Finding the pressure that gives Sc (hcp) the wanted density

The question is at which pressure the density of Sc (hcp) reaches 3.321 g/cm³, within 0.010 g/cm³. I answered it with PBEsol calculations in GPAW 26.7.0. For reference, the setup only allows runs at 0, 1.5, 3 and 6 GPa.

Starting at 1.5 GPa, the result is 3.245 g/cm³. As the value is too low and pressure raises the density, the search shifts to 6 GPa. That run gave 3.463 g/cm³. The linear estimate from the last two runs is about 3.1 GPa. I used the nearest available setting, 3 GPa, and got 3.321 g/cm³. That sits within the tolerance of the target, so no further runs are needed. Total: three runs.